## Finding a crystal with the right minimum direct gap among films with (11-20) faces that contain nitrogen

We want to find, among 10 films with (11-20) faces that contain nitrogen, a crystal with a minimum direct gap of 0.854 eV, allowing 0.060 eV either way. The minimum direct gap is calculated for one candidate after another with PBE in Quantum ESPRESSO.

Earlier calculations give the mean nearest-neighbour distance for every candidate, as shown in the following table.

<table>
<tr><th>candidate</th><th>crystal structure</th><th>film</th><th>mean nearest-neighbour distance (Å)</th></tr>
<tr><td>ScInN2(11-20)</td><td>R-3m</td><td>9.9 Å</td><td>2.1674</td></tr>
<tr><td>AlB3N4(11-20)</td><td>P3m1</td><td>6.8 Å</td><td>1.5496</td></tr>
<tr><td>CaCN2(11-20)</td><td>R-3m</td><td>5.6 Å</td><td>1.5148</td></tr>
<tr><td>Al2InN3(11-20)</td><td>P3m1</td><td>6.5 Å</td><td>1.8835</td></tr>
<tr><td>ScN(11-20)</td><td>P6_3/mmc</td><td>9.2 Å</td><td>2.0914</td></tr>
<tr><td>YScAlN3(11-20)</td><td>P3m1</td><td>4.8 Å</td><td>2.0535</td></tr>
<tr><td>AlGa2N3(11-20)</td><td>P3m1</td><td>6.4 Å</td><td>1.8719</td></tr>
<tr><td>ZnSiN2(11-20)</td><td>R3m</td><td>4.6 Å</td><td>1.7529</td></tr>
<tr><td>ZnCdBrN(11-20)</td><td>R3m</td><td>5.2 Å</td><td>2.1068</td></tr>
<tr><td>CdSiSbN(11-20)</td><td>P3m1</td><td>5.9 Å</td><td>2.0344</td></tr>
</table>

Among films with (11-20) faces that contain nitrogen, earlier results show that the minimum direct gap is mostly smaller when the mean nearest-neighbour distance is larger. This guides our choice of candidate. To begin, we take AlB3N4(11-20), which gives 2.271 eV. The result is above the target. Following the rule of thumb, we move to a larger mean nearest-neighbour distance and choose CdSiSbN(11-20) (2.0344 Å), which gives 0.961 eV. If the mean nearest-neighbour distance and the result were linked by a straight line, the target would sit at about 2.0740 Å. We choose ScN(11-20), whose mean nearest-neighbour distance of 2.0914 Å is closest, and get 0.865 eV. This lies within the tolerance, so the search ends with this crystal.